Among 13 films that contain tellurium, we look for one whose ionisation energy equals 4.764 eV within 0.050 eV. GPAW calculates the ionisation energy at the WC level for one candidate at a time. The crystal structures come from an earlier relaxation with PBEsol. We already know the band gap of each candidate from earlier calculations, listed here.

| candidate | crystal structure | film | band gap (eV) |
|---|---|---|---|
| Sn2Pb3Te3Se2(010) | Imm2 | 12.5 Å | 0.5 |
| HgCdTe2(11-20) | R3m | 4.6 Å | 1.8 |
| Ge3TeSeS(11-20) | P3m1 | 4.0 Å | 1.0 |
| Zn2TeS(11-20) | R3m | 8.1 Å | 1.9 |
| InTe(110) | C2/m | 8.3 Å | 0.4 |
| Na3PTeS3(001) | – | 14 Å, Te at the surface | 1.6 |
| Mg2ZnHg2Te5(010) | Cm | 4.5 Å | 2.1 |
| Zn2Cd2TeS3(11-20) | – | 8 Å, Te at the surface | 2.1 |
| MgZnTe2(11-20) | P3m1 | 6.6 Å | 2.3 |
| Sb4Te3Se3(010) | C2/m | 4.2 Å | 1.3 |
| CdTe(10-10) | wurtzite | 7.9 Å | 1.5 |
| TeO2(101) | P4_12_12 | 4.1 Å | 2.0 |
| SnPbTe2(11-20) | R-3m | 9.0 Å | 0.7 |

Earlier results for films that contain tellurium show that a larger band gap mostly goes with a higher ionisation energy. This guides the choice of the next candidate. First, MgZnTe2(11-20) yields 5.618 eV. That is too high, so the next candidate has a smaller band gap: Sb4Te3Se3(010), at 1.3 eV. It gives 4.860 eV. The linear estimate from the last two results points to a band gap near 1.2 eV. We take Ge3TeSeS(11-20) (1.0 eV), the nearest of those left, and get 4.769 eV. That value meets the target, which identifies this crystal and ends the search.